### Target band gap of Ge2Bi2Se5 (single layer) and the corresponding biaxial strain in its plane

For Ge2Bi2Se5 (single layer), the biaxial strain in its plane that brings the band gap to 0.905 eV within 0.006 eV was sought through calculations with r2SCAN in VASP 6.6.1. No settings other than -0.5, 0, +0.5 and +1 % can be used in the calculations.

The search was begun at 0 %, where 0.876 eV was obtained.

As the value was too low and the direction of change was not yet known, a second run was made at −0.5 %. It gave 0.908 eV.

As this falls within the tolerance, no further settings were examined.

Between the runs, exactly 0.905 eV is reached by interpolation at about −0.453 %.